**Search for the share of N replaced by As at which AlN (wurtzite) reaches a target refractive index at 193 nm**

Sought: the share of N replaced by As at which AlN (wurtzite) has a refractive index at 193 nm of 1.883, within 0.100. Calculated with SG4 in VASP. The available settings are limited to 0, 16.7, 50, 83.3 and 100 %.

A first run at 16.7 % yields 2.778. This is too high, and one run does not show which way to go. A second run at 83.3 % gives 1.247. By a straight line through the last two runs, the target lies near 56 %. At 50 %, the nearest available setting, the result is 1.869. This meets the target within the tolerance. The search ends after three runs.